The share of Mo replaced by Ag at which MoP2 (Cmc2_1) has a lattice parameter b of 11.280 Å (tolerance 0.020 Å) is determined from a series of MACE-MPA-0 calculations with MACE. Calculations are available only at 0, 8.33, 12.5 and 25 %.

Starting at 8.33 %, the value obtained is 11.048 Å. Too low, and with a single point the direction is undetermined. A second run at 12.5 % yields 11.104 Å. By a linear estimate from the two latest runs, the target lies at about 25.6 %. The run is made at 25 %, the nearest possible setting, and gives 11.283 Å. The deviation from the target 11.280 Å is within the tolerance, so the search stops here.